## Y (hcp): finding the biaxial strain in the (0001) plane that gives the wanted density

At what biaxial strain in the (0001) plane does the density of Y (hcp) reach 4.424 g/cm³, within 0.004 g/cm³? We answer this with MEAM calculations in LAMMPS 22 Jul 2025. The calculations can be done at 0, +0.5, +1 and +1.5 %. No other settings are available.

First run: at +1 %, we get 4.396 g/cm³. The last value was too low. Since stretching a crystal usually lowers its density, the right move is toward +0.5 %. The result there is 4.423 g/cm³. This is close enough to the target of 4.424 g/cm³, and we stop after two runs.